At which biaxial strain in its plane does WS2 (single layer) have a mean nearest-neighbour distance of 2.4012 Å, within 0.0030 Å? We answer this question with Stillinger-Weber calculations in LAMMPS 22 Jul 2025. Only the settings -2, -1, 0, +1 and +2 % are open to us for calculations.

We begin with a run at 0 %, which gives 2.3895 Å. The current value is too low, and stretching a crystal usually moves its atoms apart. The next setting is therefore +1 %. It returns 2.4025 Å. This lies within the tolerance of the target, so the search ends after two runs.